At which strain along [0001] under uniaxial stress does the uniaxial stress of MgZnO2 (P3m1) come to −2.3 GPa, within 0.3 GPa? This question is answered here with PBEsol calculations in VASP. Only the settings -3, -1.5, +1.5 and +3 % were available for the runs.

The search begins at +1.5 %, where the result is 1.8 GPa. It is known that more stretching needs more tensile stress. As the current value was too high, this pointed towards −1.5 %, and that run returned −1.5 GPa. Since the last change moved the value the right way but not far enough, I went further to −3 %, where the result is −2.5 GPa. That is within the tolerance, so this run concluded the search.